At which biaxial strain in the (0001) plane does the mean nearest-neighbour distance of Al2AsP (P3m1) come to 2.4015 Å, within a tolerance of 0.0006 Å? To answer this, a series of CHGNet 0.3.0 calculations was run in the chgnet package. Calculations are available only at -2, -1, 0, +1 and +2 %, so the answer can be given only in terms of these settings.

A first calculation at +1 % gives a value of 2.4098 Å.
It is established that stretching a crystal usually moves its atoms apart. As the value found up to this point is too high, the search continued at 0 %, where the calculation gave 2.4072 Å.
A linear estimate based on the last two runs puts the target near −2.2 %. Since the closest setting available is −2 %, the run is made there, with a result of 2.4015 Å.
This falls within the tolerance around the target of 2.4015 Å, so the search closes after three runs.